Which of 13 crystals that contain oxygen has a shear modulus of 83.45 GPa? A deviation of up to 3.00 GPa is accepted. The shear modulus is computed with MACE-MPA-0 in MACE, for one crystal after another.

Earlier calculations provide the starting data. The table lists the formation energy for each candidate.

| candidate | structure | formation energy (eV/atom) |
|---|---|---|
| ZrHfSnPb3O9 | P3m1 | -2.29 |
| HfSiGePbO8 | P2 | -2.17 |
| LaSc2BO6 | R32 | -3.14 |
| ZnGeSnO4 | Pmma | -1.45 |
| Ta2Nb4O15 | Cm | -2.77 |
| Ga2Cd3O6 | R3m | -1.43 |
| HfGe2SnO8 | I-4m2 | -2.20 |
| ZnCu5O6 | Amm2 | -0.73 |
| BaSrHfRuO6 | F-43m | -2.72 |
| LaLuCu2Te2O2 | P4mm | -1.90 |
| SrCaPt3O8 | R3m | -1.51 |
| YbLaTi2O6 | P4/mmm | -3.40 |
| In2CdSnO6 | P-6m2 | -1.44 |

Among crystals that contain oxygen, a higher formation energy mostly goes with a lower shear modulus. The search uses this to choose the next candidate. Candidate one is LaLuCu2Te2O2. It yields 15.86 GPa. The target is higher than this result. The next choice is YbLaTi2O6, whose formation energy is lower, at -3.40 eV/atom. It gives 80.59 GPa. This crystal is the one that was looked for. The search ends here.